There are 15 crystals that contain indium to choose from, and the target is a minimum direct gap of 0.92 eV, within 0.08 eV. Each candidate gets its own r2SCAN calculation in GPAW 26.7.0. The structures themselves come from an earlier relaxation with PBE. Each candidate comes with a known mean atomic mass, shown in the following table.

| candidate | mean atomic mass (u) |
|---|---|
| YSc2InN4 (Cmmm) | 44 |
| GaInO3 (R32) | 47 |
| Cs4VInP4 (I222) | 82 |
| AlGaIn2N4 (Cm) | 48 |
| AlIn3P4 (Pmm2) | 62 |
| Sc5InN6 (P2/m) | 35 |
| InCu7O4 (C2/m) | 52 |
| Al5InN6 (R3) | 28 |
| Ga2InAsP2 (Imm2) | 65 |
| GaIn2P3 (P3m1) | 65 |
| Al3InN4 (P3m1) | 31 |
| GaInO3 (Pnma) | 47 |
| Ga2InP3 (R3) | 58 |
| GaInS3 (Cm) | 56 |
| GaIn2BiO6 (R3) | 60 |

For crystals that contain indium, earlier calculations suggest that the minimum direct gap is mostly smaller when the mean atomic mass is higher. The choice of candidates follows that trend.

A calculation for AlGaIn2N4 opens the search and yields 1.12 eV. Above the target, then. Next in line is GaInS3, chosen for its higher mean atomic mass of 56 u, and it gives 1.41 eV. The result for GaInS3 moved away from the target, against the rule of thumb, so mean atomic mass is not all that counts. The search goes on. Since the value is above the target, Ga2InAsP2 follows, its mean atomic mass of 65 u being higher. It returns 0.94 eV. That matches the target of 0.92 eV, so this crystal is the one sought.